Question: at what strain along [010] under uniaxial stress is the transverse strain of Sn2OF5 (C2/m) equal to 0.567 %, within 0.050 %? Method: PET-OMat-S calculations with UPET. Only the settings -2.4, -1.2, +1.2 and +2.4 % are available for runs.

Start with -1.2 %: the result is 0.285 %. So far the result is too low. We know that a crystal that is stretched in one direction usually shrinks across it, so we move to -2.4 % and get 0.602 %. The result is within the tolerance, so no more runs are needed. The search took two runs. Between the runs, exactly 0.567 % would lie at about -2.27 %, by interpolation.